I want to find the pressure at which ZnSnO2 (Pm) has a lattice parameter a of 4.646 Å, within 0.009 Å. For this, I run LDA calculations in CP2K 2026.2. I can run the calculations only at the following settings: 0, 2, 4 and 6 GPa.

The first run, at 0 GPa, gives 4.730 Å. So far the value is too high. It is known that pressure usually shortens the lattice parameters. I therefore choose 2 GPa as the next setting and obtain 4.665 Å. Moving in the same direction, I run next at 6 GPa and obtain 4.583 Å. The target lies between the results at 2 GPa and 6 GPa, so I run at 4 GPa, which lies between them. It gives 4.620 Å. The search ends without a match. Neighbouring settings 2 GPa and 4 GPa bracket the target of 4.646 Å, yet both results stay outside the tolerance. I record 2 GPa as the closest, with 4.665 Å, and note that linear interpolation puts the target at about 2.8 GPa.